For Ag (bcc), the density is to reach 11.29 g/cm³, within 0.04 g/cm³. The pressure needed for this is found with PBEsol calculations in Quantum ESPRESSO 7.5. Runs are available only at 0, 2.5, 5, 7.5 and 10 GPa.

The first run, at 2.5 GPa, gives 10.89 g/cm³.

The result so far is too low. Since pressure raises the density, the next setting is 7.5 GPa. It gives 11.28 g/cm³.

With this, the target is reached. Two runs were needed in total.